The aim was to find which of 10 crystals that contain selenium has a refractive index of 1.541 to within 0.060. Candidates were calculated one after another with the unnamed code at the r2SCAN+D3(BJ)-ATM level. Prior to these calculations, all structures were relaxed at the r2SCAN level. Values of the band gap are available from earlier calculations for all candidates and are collected in the following table.

| candidate | band gap (eV) |
|---|---|
| GeSe2 (I-42d) | 2.0 |
| Ga2TeSeS (Cc) | 2.3 |
| Na4SeSO8 (F222) | 4.6 |
| Li2YSbTe2Se2 (P2/m) | 0.9 |
| Li2YSbSe4 (P2/m) | 1.4 |
| Ga2TeSe2 (I4_1md) | 2.1 |
| Mg2SeS (I-42d) | 3.6 |
| Zn2SeS (I-42d) | 2.2 |
| MgZnSeS (Cc) | 2.9 |
| Na2SeO4 (Fddd) | 4.4 |

Earlier results for crystals that contain selenium show that those with a larger band gap mostly have a lower refractive index. This trend was used to guide the choice of candidates.

For Mg2SeS, the first candidate, the refractive index was calculated as 2.004. The result lay above the target. Accordingly, a candidate with a larger band gap was selected, namely Na4SeSO8 (4.6 eV), which gave 1.513. This crystal matches the target of 1.541 within the tolerance and was accordingly taken as the result of the search.